For PtSnS4 (P2/m), the biaxial strain in the (100) plane giving a band gap of 1.455 eV, within 0.010 eV, was sought. The runs used G0W0@PBE in VASP. All crystals were taken in structures that had already been relaxed with PBE+D3(BJ). Runs were available for -1, -0.5, 0, +0.5 and +1 %, and only for these.

The run at +1 % came first and yielded 1.235 eV. With the first run at the end of the range and its value too low, only one direction was left to search. The run at +0.5 % followed and returned 1.306 eV.

The straight line through the last two points crossed the target at about −0.55 %. At −0.5 %, the nearest setting, the result was 1.460 eV. With 1.460 eV at −0.5 %, the target of 1.455 eV was met. In total, three runs were made.